### Biaxial strain in the (001) plane and the density of Ge2Bi2Te4Se (Cm)

The aim was to find the biaxial strain in the (001) plane at which the density of Ge2Bi2Te4Se (Cm) reached 6.782 g/cm³, within 0.020 g/cm³. Each run was a PBEsol calculation in GPAW. The calculations could be set up only at the following settings: 0, +1, +2 and +3 %.

The starting point was 0 %, where the value came out as 7.004 g/cm³.

At this point the result was too high. It is known that stretching a crystal usually lowers its density, so the search moved to +1 %. This gave 6.894 g/cm³.

The straight line through the two latest points met the target at about +2.0 %. At +2 %, the nearest available setting, the result was 6.783 g/cm³.

The result matched the target of 6.782 g/cm³ within the tolerance, and no further runs were made.